Calculations with PBE in CP2K 2026.2 are used to find the strain along [11-20] under uniaxial stress at which GaBP2 (R3m) has a band gap of 0.31 eV, within 0.01 eV. Runs are restricted to 0, +1.5, +3 and +4.5 %.

At 0 %, a value of 0.51 eV is obtained in the first run.

+3 % was chosen next and gave 0.37 eV. It was selected because the first run, made at an extreme setting, gave a value that was too high, which leaves only the settings on one side.

A linear estimate from the last two runs places the target at about +4.3 %. The run is made at +4.5 %, the nearest available setting, and gives 0.31 eV.

With this, 0.31 eV is reached within the tolerance, and no further setting is tried.